## Setting the minimum direct gap of Li2TaNbO6 (R3) through adjustment of the strain along [0001] under uniaxial stress

The question addressed here is which strain along [0001] under uniaxial stress gives Li2TaNbO6 (R3) a minimum direct gap of 4.402 eV, to within 0.004 eV. Runs are carried out with mBJ in VASP 6.6.1. Note on method: the structures were relaxed with PBEsol ahead of, and independently of, the calculations reported here. Only the settings 0, +1.2, +2.4 and +3.6 % are available for these runs.

Run one is made at 0 % and gives 4.434 eV.

The first run was made at one end of the range of settings, and its value came out too high. Only settings on one side of it therefore remain, so +1.2 % was run next, giving 4.405 eV.

The target is reached to within tolerance, and the search ends.